## Finding the biaxial strain in the (0001) plane that gives WMo3N4 (P-3m1) a chosen strain normal to the plane

This section finds the biaxial strain in the (0001) plane at which WMo3N4 (P-3m1) has a strain normal to the plane of 0.54 %, within 0.10 %. The runs use PBEsol in SIESTA. Runs are available only at -2, -1, +1 and +2 %.

The first run, at +1 %, gives -0.58 %. So far the value is too low. It is known that a crystal that is stretched in a plane usually gets thinner across it. The search therefore moves to -2 %, which gives 1.16 %. By a linear estimate from the last two runs, the target lies at about -0.9 %. The next run is at -1 %, the closest setting. It gives 0.57 %. This is within the tolerance. The search ends here.